### Setting thickness of a film with (11-20) faces so that AlGaSbP (P3m1) has the wanted band gap

Question: at which thickness of a film with (11-20) faces does the band gap of AlGaSbP (P3m1) reach 0.64 eV, within 0.06 eV? Answered with PBEsol calculations in VASP. Calculations can be done at 4.1, 8.2, 12.3 and 16.4 Å only.

First run at 4.1 Å: 1.55 eV. The first run used a setting at one end of the available range, and its value came out too high. Only settings on one side remain, so the next run uses 8.2 Å. It gives 1.17 eV.

Not far enough yet. 12.3 Å, further on, yields 0.67 eV. That is near enough to 0.64 eV, so the search ends after three runs.